I search 12 crystals of space group R3m for an estimated Vickers hardness of 7.7 GPa, within 0.2 GPa, calculating each candidate in turn with PET-MAD-S 1.6 in UPET 0.3.1.

From earlier calculations I already have the mean nearest-neighbour distance for every candidate:

| candidate | mean nearest-neighbour distance (Å) |
|---|---|
| Ga3In2Sb5 | 2.700 |
| Al2GaIn2Sb5 | 2.707 |
| Al7Sb6As | 2.628 |
| Al2SbAs | 2.524 |
| Si9Ge5 | 2.377 |
| Ga5As4P | 2.425 |
| Ga2In2Sb3P | 2.634 |
| Al3GaInN5 | 1.920 |
| Ga3In2SbAs4 | 2.526 |
| AlIn6P7 | 2.511 |
| In5Sb3P2 | 2.663 |
| Al5Sb3As2 | 2.550 |

For crystals of space group R3m, earlier results link a larger mean nearest-neighbour distance to a lower value of estimated Vickers hardness in most cases. I pick candidates with this in mind.

First I calculate Al2GaIn2Sb5 and get 3.5 GPa.

Since this falls short, the next candidate should have a smaller mean nearest-neighbour distance. I choose Ga5As4P, at 2.425 Å, and get 6.3 GPa.

Drawing a straight line through the last two points, I expect the target near a mean nearest-neighbour distance of 2.284 Å. I take Si9Ge5, at 2.377 Å the nearest one left, and get 7.6 GPa.

That matches the target of 7.7 GPa within the tolerance, and I stop after three runs.